Searching among crystals that contain titanium for a given formation energy

The search looks among 15 crystals that contain titanium for one with a formation energy of -2.517 eV/atom, to within 0.100 eV/atom. Candidates are calculated one after the other with PBE in Quantum ESPRESSO. For each candidate, the mean nearest-neighbour distance is already known from earlier calculations:

| candidate | mean nearest-neighbour distance (Å) |
|---|---|
| HfTiO4 (P2/c) | 1.962 |
| SrLiTiH6 (F-43m) | 1.970 |
| PbTiO3 (Amm2) | 1.981 |
| Ti7NiSi8 (Cm) | 2.465 |
| SrZrTiPbO6 (Pm) | 2.057 |
| TiNbCN (P3m1) | 2.208 |
| HfTi2NbO8 (Pmmm) | 2.015 |
| Mg2TiGeO6 (R3) | 1.917 |
| Rb2TiCl6 (Fm-3m) | 2.645 |
| Ti4AlGeC2 (P-6m2) | 2.292 |
| TiNbPb2O6 (P4/mmm) | 2.156 |
| ZrTiO4 (P2_1/m) | 1.977 |
| TiGeSe4 (Cmmm) | 2.540 |
| ZrTi3S8 (Cmmm) | 2.391 |
| TiW2 (Fmmm) | 2.739 |

Among crystals that contain titanium, a larger mean nearest-neighbour distance has mostly gone with a higher formation energy in earlier results, and the search uses this as a guide. The calculation for SrLiTiH6, the first candidate, gives -0.196 eV/atom. That is too high, so a crystal with a smaller mean nearest-neighbour distance comes next: Mg2TiGeO6, whose mean nearest-neighbour distance is 1.917 Å. It gives -2.510 eV/atom. With this result the target is met, and the search among the crystals is complete.